### Looking through crystals of space group Imm2 that contain oxygen for the right band gap

Using GPAW 26.7.0 with LDA, I went through 12 crystals of space group Imm2 that contain oxygen one at a time to find one with a band gap of 2.3 eV, within 0.1 eV.

Each candidate's mean atomic mass is already available. The list:

```
candidate,mean atomic mass (u)
MgSc2ZnAl2O8,25.8
SrCuPbO3,67.7
Ge2N2O,37.9
SrCaTi2O6,31.9
WMo2TeO12,43.5
SrCaRu2O6,42.6
SrCaTa2O6,58.6
SrCaCuO3,39.9
CrWMo2O12,38.7
ReWMo2O12,47.1
SrCaSn2O6,46.1
SiGe2SnO8,35.0
```

Past results on crystals of space group Imm2 that contain oxygen point one way. A higher mean atomic mass usually comes with a smaller band gap, and that helps decide what to try. I started with SrCaRu2O6, which gives a band gap of 0.0 eV. Too low. Going to a lower mean atomic mass, I picked MgSc2ZnAl2O8 (25.8 u), which gives 4.0 eV. A straight line through the last two results puts the target at a mean atomic mass of about 32.9 u. Among the remaining candidates, SrCaTi2O6 comes nearest, at 31.9 u. It gives 2.2 eV. This crystal fits the target of 2.3 eV. The search ends here.